### Crystals that contain iodine: locating a crystal by its effective hole mass

Target: effective hole mass equal to 3.37 mₑ within 0.10 mₑ, among 11 crystals that contain iodine. Method r2SCAN+D3(BJ), code unnamed, one candidate per run.

The table lists the minimum direct gap for each candidate, from previous calculations.

```
candidate	structure	minimum direct gap (eV)
AsTeI	P3m1	1.27
LiAsI4	C2/m	1.72
H9C14I	Pnma	2.74
HgI2	P4_2/nmc	1.51
BiSbS2I2	Pmn2_1	2.04
H2C9S2I2N2	P-1	1.61
BaScIO2	Cmcm	3.55
Ga2SnI6	R3	2.26
PTeI	P3m1	1.00
BaPIO2	Cmcm	2.22
Au5HI4	I4/mmm	0.30
```

Previous results for crystals that contain iodine say that a larger minimum direct gap mostly means a larger effective hole mass, at least within this group. The search relies on that.

1. PTeI first: 0.42 mₑ.
2. Since the value is too low, a larger minimum direct gap is needed. H9C14I, with 2.74 eV, gives 3.44 mₑ.

This crystal meets the target within the tolerance. Total: two runs.